The task is to find, among 11 crystals of space group P-4m2, one whose Young's modulus is 130.8 GPa, within 3.0 GPa. Candidates are calculated one after another with MACE-MPA-0+D3(BJ) in MACE.

Earlier calculations give the following values of formation energy for the candidates:

```
candidate   formation energy (eV/atom)
GaInSb2                          −0.07
YGaN2                            −0.92
In2CuAgS4                        −0.51
GaAlSb2                          −0.10
YInN2                            −0.75
InAgSe2                          −0.38
YScN2                            −1.64
Al3BP2N2                         −0.84
GaIn3As2P2                       −0.21
ZrHfO4                           −3.66
KTiCuN2                          −0.61
```

For crystals of space group P-4m2, earlier results show that the Young's modulus is mostly lower where the formation energy is higher. We let this guide the search.

Candidate one: GaInSb2. Result: 54.3 GPa. The result is below the target, which points to a crystal with a lower formation energy. For YGaN2, with a formation energy of −0.92 eV/atom, the value obtained is 73.2 GPa. The linear estimate from the last two results points to a formation energy near −3.51 eV/atom. The nearest remaining crystal is ZrHfO4 (−3.66 eV/atom), which gives 131.7 GPa. ZrHfO4 meets the target with 131.7 GPa, after three runs.